The task: find the strain along [001] under uniaxial stress at which Li2O (antifluorite) has a mean nearest-neighbour distance of 2.001 Å, within 0.001 Å. We calculate with PBEsol in Quantum ESPRESSO 7.5. Here the calculation accepts only a few settings, namely 0, +1.5, +3 and +4.5 %.

At 0 %, our first run yields 1.984 Å. So far the result is too low. We know that stretching a crystal usually moves its atoms apart. This points us to +1.5 %, and the run there gives 1.992 Å. A linear estimate from the last two runs points to about +3.2 %. We run at +3 %, the closest setting we have, and get 2.001 Å. That value lies close enough to the target, 2.001 Å, and we stop after three runs.